At which biaxial strain in the (11-20) plane does the mean nearest-neighbour distance of AlFeBi2O6 (R3) reach 1.985 Å, within 0.001 Å? Calculations with PBE in GPAW 26.7.0 are used to find out. Runs can be performed at 0, +0.8, +1.6 and +2.4 % and at no other settings.

The first run, at 0 %, gives 2.009 Å. A value too high at the extreme setting leaves settings on one side only. Of these, +0.8 % comes next. Its result is 2.005 Å. The target has not yet been reached in this direction, so +1.6 %, further along, is tried next and gives 1.998 Å. The last two runs, joined by a straight line, meet the target near +3.09 %. Of the available settings, +2.4 % is closest. It gives 1.986 Å. This meets the tolerance. The search is complete.

Below, the same runs appear in tabular form, earliest first.

| strain (%) | mean nearest-neighbour distance (Å) |
|---|---|
| 0 | 2.009 |
| 0.8 | 2.005 |
| 1.6 | 1.998 |
| 2.4 | 1.986 |